At what thickness of a film with (10-10) faces does the minimum direct gap of AlAs (wurtzite) reach 2.017 eV, within 0.010 eV? We answer this with r2SCAN+D3(BJ) calculations in VASP 6.6.1. The geometries used here come from an earlier relaxation with PBE. Only 3.5, 7, 10.5 and 14 Å can be used as settings for the runs.

At 10.5 Å the result is 2.042 eV.

That is too high, and one run does not show which way to go, so we tried 14 Å next, which gives 2.016 eV. That is within the tolerance of the target, so the search stops here.